The electron affinity of 13 films that contain magnesium is calculated one candidate at a time, with HSE06 in VASP 6.6.1, until one reaches 3.32 eV within 0.10 eV. Before these calculations, each structure was relaxed with PBE.

For each candidate, the band gap from earlier calculations is:

```json
[
  {"candidate": "Mg5Te2S3(100)", "crystal structure": "I-4m2", "film": "6.4 Å", "band gap (eV)": 2.7},
  {"candidate": "MgO(0001)", "crystal structure": "P6_3/mmc", "film": "12.7 Å", "band gap (eV)": 4.8},
  {"candidate": "MgPbTeSe(11-20)", "crystal structure": "R3m", "film": "8.5 Å", "band gap (eV)": 2.2},
  {"candidate": "Mg4TeSe3(11-20)", "crystal structure": "R3m", "film": "6.5 Å", "band gap (eV)": 3.1},
  {"candidate": "Mg2Sn2As3P(11-20)", "crystal structure": "–", "film": "9 Å, P at the surface", "band gap (eV)": 1.2},
  {"candidate": "Mg2AsI(11-20)", "crystal structure": "R3m", "film": "4.4 Å", "band gap (eV)": 2.6},
  {"candidate": "MgZn2CdO4(010)", "crystal structure": "Amm2", "film": "8.0 Å", "band gap (eV)": 0.6},
  {"candidate": "MgZrN2(11-20)", "crystal structure": "R-3m", "film": "6.4 Å", "band gap (eV)": 2.6},
  {"candidate": "LiMgH3(11-20)", "crystal structure": "R3c", "film": "5.0 Å", "band gap (eV)": 4.0},
  {"candidate": "MgAl2N2(11-20)", "crystal structure": "R-3m", "film": "7.6 Å", "band gap (eV)": 1.2},
  {"candidate": "Mg5Zn2O7(110)", "crystal structure": "–", "film": "10 Å, Zn at the surface", "band gap (eV)": 2.6},
  {"candidate": "Mg2Sn2BiAs3(11-20)", "crystal structure": "–", "film": "9 Å, Bi at the surface", "band gap (eV)": 0.8},
  {"candidate": "MgZnCdO3(001)", "crystal structure": "–", "film": "9 Å, Cd at the surface", "band gap (eV)": 1.4}
]
```

Within films that contain magnesium, earlier results show band gap and electron affinity mostly moving in opposite directions, a larger band gap with a smaller electron affinity. This guides the search. The first candidate is Mg2Sn2As3P(11-20), with an electron affinity of 4.42 eV. This is too high, so the next candidate has a larger band gap: Mg2AsI(11-20), with 2.6 eV. It gives 3.12 eV. Drawing a straight line through the two most recent results points to a band gap of roughly 2.4 eV. Among the candidates left, MgPbTeSe(11-20) lies closest, at 2.2 eV, and its calculation returned 3.33 eV. This is within the tolerance, and the search stops at this crystal after three runs.